The target is a maximum atomic spin moment of 1.06 μB, within 0.05 μB, among 9 crystals that contain aluminium. Each candidate's maximum atomic spin moment is calculated in turn with WC in FLEUR. The structures used here were relaxed beforehand with r2SCAN.

Earlier calculations already give the density of states near the Fermi level of every candidate. They are listed below.

\begin{tabular}{lrr}
\hline
candidate & structure & DOS within 0.2 eV of the Fermi level (states/eV per atom) \\
\hline
Mn5Al4Ga & P4/mmm & 1.1 \\
AlFe3C & Pm-3m & 1.0 \\
Mn3AlC & Pm-3m & 1.1 \\
AlInFe4B4 & Cmmm & 0.5 \\
TaAlCo6 & P-6m2 & 1.3 \\
MnAl2 & P4/mmm & 0.5 \\
Mn2AlCo4Ge & P4/mmm & 0.4 \\
Mn4Al5Ni & P4/mmm & 0.5 \\
Mn4Al5Co & P4/mmm & 0.5 \\
\hline
\end{tabular}

In earlier results for crystals that contain aluminium, the maximum atomic spin moment was mostly smaller where the density of states near the Fermi level was higher. I took this as the guide for the search. The search begins with Mn2AlCo4Ge, whose maximum atomic spin moment is 2.77 μB. Above the target. TaAlCo6 has a higher density of states near the Fermi level, 1.3 states/eV per atom, and gives 1.05 μB. This crystal is the one being sought, so the search ends after two runs.